### Band gap of crystals that contain nitrogen: selection of a candidate

Which of 11 crystals that contain nitrogen has a band gap of 1.054 eV, within 0.050 eV? Candidates are calculated one at a time with WC in SIESTA. Before the calculations, the structures were relaxed using r2SCAN.

Each candidate is listed below with its known mean atomic mass.

```
candidate  structure  mean atomic mass (u)
Ge2SnN4       P2_1/m                 45.71
Ga6AsN5         P31m                 46.94
YGaN2           C2/m                 46.66
In6AsN5         P31m                 69.49
Y3Sc2InN6      P-3m1                 46.29
ScGaN2          C2/m                 35.67
YSc2InN4        Pmm2                 43.71
Ga3InN4           Cm                 47.50
Ga3AsN2           R3                 52.02
TaRuCN          P3m1                 77.01
HfTiNbN3        P3m1                 60.21
```

Among crystals that contain nitrogen, a higher mean atomic mass has mostly gone together with a smaller band gap in earlier results, and the choice was made accordingly.

The first candidate is Ge2SnN4, with a band gap of 1.148 eV. Because the result is too high, Ga3InN4 is calculated next, as its mean atomic mass of 47.50 u is higher. It gives 1.037 eV. The search ends here, as this crystal fits the target. In total, two runs were made.